Among 15 crystals that contain ruthenium, one with a mean nearest-neighbour distance of 2.662 Å (tolerance 0.020 Å) is sought. Candidates are calculated one by one using PBEsol in VASP. For guidance, the mean atomic mass of each candidate is known and tabulated here.

\begin{tabular}{lrr}
\hline
candidate & structure & mean atomic mass (u) \\
\hline
Ca2LaRuO6 & C2/m & 42 \\
CoIrRu2Si8 & R3m & 56 \\
Nb4Fe3RuSb4 & P-43m & 94 \\
RuAs & Pnma & 88 \\
TiNb2Ru3 & P-3m1 & 89 \\
AgRu & Cmmm & 104 \\
LuTiRu2 & Heusler & 106 \\
TaIr2RuO8 & Cmm2 & 66 \\
MnRu2Ge & Heusler & 82 \\
Al7NiPt2Ru4 & P4mm & 74 \\
CeRu2Si2 & I4/mmm & 80 \\
TiIr4RuW2 & Pmm2 & 161 \\
Sr3Ru2Br2O5 & I4/mmm & 59 \\
NiPt2Ru & Heusler & 137 \\
PdPt2RuGe4 & Pm & 111 \\
\hline
\end{tabular}

For crystals that contain ruthenium, earlier results link a higher mean atomic mass to a mostly larger mean nearest-neighbour distance. The next candidate is chosen on that basis.

1. The first candidate is Al7NiPt2Ru4. Its mean nearest-neighbour distance comes out as 2.549 Å.
2. The result is too low. TiNb2Ru3, with a higher mean atomic mass (89 u), follows and gives 2.665 Å.

The value agrees with 2.662 Å within tolerance, which identifies this crystal as the one being searched for.